Which biaxial strain in the (100) plane gives BaTiO3 (Amm2) a volume per atom of 13.3 Å³, within 0.1 Å³? Runs with r2SCAN in VASP 6.6.1 settle the question. Calculations are available only at the following settings: -2.4, -1.2, 0, +1.2 and +2.4 %.

A first run is made at 0 %. It gives 13.1 Å³.

The value so far is too low. Since stretching a crystal usually gives it more volume, the next run uses +1.2 %, which gives 13.3 Å³.

With this value inside the tolerance, the search is complete after two runs.